To find which of 13 crystals that contain gallium has a band gap of 3.50 eV within 0.10 eV, candidates are calculated singly with WC in SIESTA 5.4.2. Structures used here come from an earlier relaxation with PBE. The table lists the known mean atomic mass of every candidate.

```
candidate,structure,mean atomic mass (u)
Ba2VGaO6,Pmm2,49.1
Sc2AlGaO6,R3,28.3
Al2Ga3N5,I-4m2,33.3
Al2Ga3P5,I-4m2,41.8
Mn2GaAg4Sn,R-3m,91.2
GaInO3,R3c,46.5
Ga3In2Sb5,R3m,104.8
ZrGa3,I4/mmm,75.1
AlGa2N3,P3m1,34.7
Al2GaInO6,R3,33.5
Ga2O3,C2/m,37.5
Al2Ga2InAsP4,Cm,50.7
CrGa4,Immm,66.2
```

Among crystals that contain gallium, a higher mean atomic mass has mostly gone with a smaller band gap in earlier results. The search uses this to pick the next candidate.

A first calculation for Mn2GaAg4Sn yields 0.00 eV. The result falls short of the target. Sc2AlGaO6, whose mean atomic mass is lower at 28.3 u, follows and gives 4.39 eV. A straight line through the last two points suggests a mean atomic mass of about 41.1 u, so Al2Ga3P5, with 41.8 u, is next. It gives 1.44 eV. Linear estimation places the target at a mean atomic mass near 32.4 u. Among the candidates left, Al2Ga3N5 lies nearest, at 33.3 u, and its result is 2.35 eV. Expected range for the mean atomic mass: 28.3 u to 33.3 u, from the results so far and the search rule. Target: 3.50 eV. No untried candidate falls inside this range. Nearest computed value: 4.39 eV, for Sc2AlGaO6.